**Searching films that contain strontium for a wanted density of states near the Fermi level**

We search 10 films that contain strontium for a density of states near the Fermi level of 0.91 states/eV per atom, within 0.05 states/eV per atom, calculating one candidate after another with PBE as implemented in SIESTA 5.4.2. For reference, the following table lists the mean nearest-neighbour distance of each candidate, taken from earlier calculations.

```json
[
  {"candidate": "SrFe2BiAs(101)", "crystal structure": "–", "film": "8 Å, Bi at the surface", "mean nearest-neighbour distance (Å)": 2.5997},
  {"candidate": "SrCu2O3(100)", "crystal structure": "Cmmm", "film": "4.0 Å", "mean nearest-neighbour distance (Å)": 1.9752},
  {"candidate": "SrNi2Ge2(100)", "crystal structure": "I4/mmm", "film": "12.4 Å", "mean nearest-neighbour distance (Å)": 2.5224},
  {"candidate": "SrLa(11-20)", "crystal structure": "WC type", "film": "5.8 Å", "mean nearest-neighbour distance (Å)": 3.7129},
  {"candidate": "Sr2AuC(001)", "crystal structure": "Cmcm", "film": "5.0 Å", "mean nearest-neighbour distance (Å)": 2.7785},
  {"candidate": "Ba4Sr(100)", "crystal structure": "I4/m", "film": "5.4 Å", "mean nearest-neighbour distance (Å)": 4.1191},
  {"candidate": "Sr2N(11-20)", "crystal structure": "R-3m", "film": "9.6 Å", "mean nearest-neighbour distance (Å)": 2.4418},
  {"candidate": "Ba6Sr4Pd5O15(100)", "crystal structure": "–", "film": "10 Å, Sr at the surface", "mean nearest-neighbour distance (Å)": 2.2099},
  {"candidate": "SrNi2As2(101)", "crystal structure": "I4/mmm", "film": "7.7 Å", "mean nearest-neighbour distance (Å)": 2.4899},
  {"candidate": "Sr3La3S2I10(001)", "crystal structure": "–", "film": "9 Å, S at the surface", "mean nearest-neighbour distance (Å)": 3.1252}
]
```

Looking at earlier results for films that contain strontium, a larger mean nearest-neighbour distance usually comes with a higher density of states near the Fermi level. The search makes use of this.

1. We begin with SrNi2As2(101), whose density of states near the Fermi level comes out as 0.70 states/eV per atom.
2. The last result is too low, which points to a crystal with a larger mean nearest-neighbour distance. For SrFe2BiAs(101), with 2.5997 Å, we get 0.91 states/eV per atom.

This is the crystal we were looking for, so the search stops here.